## Required pressure for a given lattice parameter c of ZnSiN2 (P3m1)

This memo records a search for the pressure at which ZnSiN2 (P3m1) reaches a lattice parameter c of 5.164 Å, give or take 0.002 Å. All runs use AM05 in SIESTA 5.4.2. For this check, calculations are possible at 0, 1.5, 3, 4.5 and 6 GPa only, and I cannot add intermediate settings.

Starting point: 1.5 GPa, with a result of 5.188 Å. Status: the value is too high. From physics, pressure usually shortens the lattice parameters. I therefore ran 4.5 GPa next, which returned 5.163 Å. This is close enough to the target of 5.164 Å, and the search ends after two runs.